Calculations with r2SCAN in GPAW are used to locate the strain along a shortest lattice vector under uniaxial stress at which the band gap of Sb2S3 (single layer) reaches 1.73 eV to within 0.01 eV. Runs are limited to -1.6, -0.8, 0, +0.8 and +1.6 %, and no intermediate settings are available.

Starting at 0 %, we obtain 1.61 eV.

This is too low, and a single run does not show which way to go, so a second run is made at +0.8 %. It gives 1.55 eV.

The last two results define a straight line that meets the target at about -1.60 %. At -1.6 %, the nearest setting available, the value is 1.73 eV.

The target value is thus reached within the tolerance, and the search ends at this point.